The task was to set the strain along a shortest lattice vector under uniaxial stress so that MoTeS (single layer) had a band gap of 0.852 eV, within 0.010 eV. Calculations with LDA (VWN) in FLEUR answered it. The crystal structures had been relaxed with PBE before these calculations. The available settings were -2, -1, 0, +1 and +2 %. No others could be used.

First we tried -2 %. That gave 1.028 eV. The first run had used the setting at one end of the range. Its result was too high. Only settings on one side were left. The next was -1 %. It gave 1.026 eV. The direction was right and the step too short. So we tried 0 %, further on. The value was 0.956 eV.

That moved toward the target, but too little. We went further, to +1 %. It gave 0.889 eV. The linear estimate from the last two runs was about +1.6 %. The nearest setting we could use was +2 %. There the value was 0.826 eV. No setting met the tolerance. The target of 0.852 eV lay between the results of two neighbouring settings, +1 % and +2 %. Of the two, +2 % came closer, with 0.826 eV. Joining the two results by a straight line gave about +1.6 % for the target.